# Matching a set value of surface energy in a screen of films with (001) faces that contain copper

The question addressed was which of 10 films with (001) faces that contain copper attains a surface energy of 1.390 J/m², within 0.010 J/m². The surface energy was calculated successively for single candidates, using MEAM with LAMMPS.

The table below gives the mean nearest-neighbour distance of each candidate, as obtained in earlier calculations.

```
candidate    crystal structure    film  mean nearest-neighbour distance (Å)
NiCu(001)                 C2/m  15.4 Å                                 2.49
Cu4Pt(001)                Immm  13.2 Å                                 2.53
CoCu2(001)              I4/mmm  11.2 Å                                 2.50
NiCu2(001)              I4/mmm  15.8 Å                                 2.51
CoCu3(001)                Cmcm   5.3 Å                                 2.50
Cu(001)                    fcc   7.1 Å                                 2.51
NiCu4(001)                C2/m  10.9 Å                                 2.50
Co2Cu(001)                C2/m  11.3 Å                                 2.47
Cu2Pt(001)                Immm  11.9 Å                                 2.55
Co3Cu2(001)               Immm   6.3 Å                                 2.46
```

Earlier results for films with (001) faces that contain copper show that those with a larger mean nearest-neighbour distance mostly have a lower surface energy. This is used to guide the choice of candidates.

For NiCu4(001), calculated first, the result was 1.413 J/m².

The value exceeds the target. Accordingly, NiCu2(001), whose mean nearest-neighbour distance is larger at 2.51 Å, was calculated next and yielded 1.394 J/m².

This crystal meets the tolerance and is recorded as the result of the search, which required two runs.